One candidate at a time, PBEsol calculations in GPAW give the electron affinity of 8 films that contain carbon, until one reaches 4.310 eV within 0.050 eV. For each candidate, the band gap is already known from earlier calculations:

```
candidate,crystal structure,film,band gap (eV)
K2PtC2(11-20),P-3m1,5.1 Å,0.84
Si2GeC(100),Pmn2_1,6.8 Å,0.34
GeSn2C(11-20),R3m,5.9 Å,0.17
Al2TeC(11-20),R3m,10.8 Å,0.54
Ga2CS(11-20),R3m,7.0 Å,1.10
Si3C(11-20),P3m1,6.7 Å,0.15
Al2CS(11-20),R3m,5.1 Å,0.00
PbCO3(010),Pnma,7.7 Å,3.56
```

In films that contain carbon, the electron affinity is mostly smaller when the band gap is larger, as earlier results show. The search uses this trend to pick candidates.

The search starts with Si3C(11-20), which gives 4.598 eV. The result is too high, so the next candidate has a larger band gap: Si2GeC(100), with 0.34 eV. It gives 4.549 eV. Too high. The next candidate, Al2TeC(11-20), has a larger band gap of 0.54 eV and gives 4.060 eV. The search ends without a match. Based on the results so far and the rule that guided the search, the wanted crystal should have a band gap between 0.34 eV and 0.54 eV, but none of the untried candidates falls in this range. The closest result came from Si2GeC(100), with 4.549 eV.